# Which of the crystals of space group Cmmm meets a target formation energy

Target: a formation energy of -1.661 eV/atom, within 0.100 eV/atom. Candidates: 14 crystals of space group Cmmm. Method: PBEsol in GPAW 26.7.0, one calculation per candidate.

Earlier calculations already give the mean nearest-neighbour distance of each candidate:

| candidate | mean nearest-neighbour distance (Å) |
|---|---|
| MnPt7 | 2.717 |
| TlFe2 | 2.569 |
| TaWO4 | 1.993 |
| MgCoF4 | 1.998 |
| Lu2Co5RuB4 | 2.190 |
| Al3Cu | 2.723 |
| TaWGe4 | 2.714 |
| Ti3WO8 | 1.947 |
| Si2GeSnO8 | 1.830 |
| FeAgF4 | 2.008 |
| CsRbPt3S4 | 2.628 |
| LiY2MgNi | 2.771 |
| Ta2Se5 | 2.491 |
| TaMo3 | 2.701 |

In earlier results for crystals of space group Cmmm, a higher formation energy mostly came with a larger mean nearest-neighbour distance, so the mean nearest-neighbour distance serves as a guide.

1. First up is Ti3WO8, which gives -2.793 eV/atom.
2. Too low, so the next pick has a larger mean nearest-neighbour distance. That is Lu2Co5RuB4, at 2.190 Å, and it comes out at -0.546 eV/atom.
3. A linear estimate from the last two results points to a mean nearest-neighbour distance of about 2.069 Å. The closest remaining candidate is FeAgF4 (2.008 Å), which gives -1.669 eV/atom.

That matches -1.661 eV/atom closely enough, so this crystal is the one.